### Adjusting the thickness of a film with (001) faces to set the band gap of SrS (rock salt)

The search concerned SrS (rock salt): at which thickness of a film with (001) faces would its band gap be 3.500 eV, within 0.002 eV? It was carried out with HSE06 in Quantum ESPRESSO. The atomic positions and cells had been relaxed with r2SCAN before the present calculations were made. Calculations could be performed at 9, 12, 14.9 and 17.9 Å, and at these settings alone.

At 12 Å, the first calculation yielded 3.546 eV. The value was too high. Since one run alone did not indicate the direction, a second one followed at 9 Å, giving 3.601 eV. The value had moved away from the target, so the next run went the other way, to 14.9 Å, and gave 3.500 eV. With this value inside the tolerance, the search was complete after three runs.